Here we search 9 crystals that contain vanadium for a formation energy of -0.344 eV/atom. The tolerance is 0.040 eV/atom. We calculate one candidate after the other with PBEsol in GPAW. From earlier calculations, each candidate has a known mean nearest-neighbour distance. The table collects them.

| candidate | structure | mean nearest-neighbour distance (Å) |
|---|---|---|
| VBe12 | I4/mmm | 2.15 |
| ScVAlAs | Pmn2_1 | 2.56 |
| TaNbVN3 | P-6 | 2.04 |
| V2AlRe | Heusler | 2.61 |
| VPtSi | half-Heusler | 2.50 |
| Ti7VC4 | R3m | 2.05 |
| Nb3VN4 | Pmm2 | 2.14 |
| NbV3 | P4/mmm | 2.64 |
| TiTa2VSi4 | P2/m | 2.48 |

Earlier results for crystals that contain vanadium show that those with a larger mean nearest-neighbour distance mostly have a higher formation energy. We use this to guide the choice. First up is ScVAlAs, with a formation energy of -0.486 eV/atom. Too low. The next candidate should have a larger mean nearest-neighbour distance. We choose NbV3, whose mean nearest-neighbour distance is 2.64 Å, and get 0.056 eV/atom. A straight line through the last two results puts the target at a mean nearest-neighbour distance of about 2.58 Å. Of the crystals left, V2AlRe comes nearest, at 2.61 Å. It gives -0.188 eV/atom. After three runs, the search stops here without a match. The results so far, read together with the rule that guided the search, put the wanted mean nearest-neighbour distance between 2.56 Å and 2.61 Å. None of the untried candidates falls in that range. The closest result was for ScVAlAs, at -0.486 eV/atom.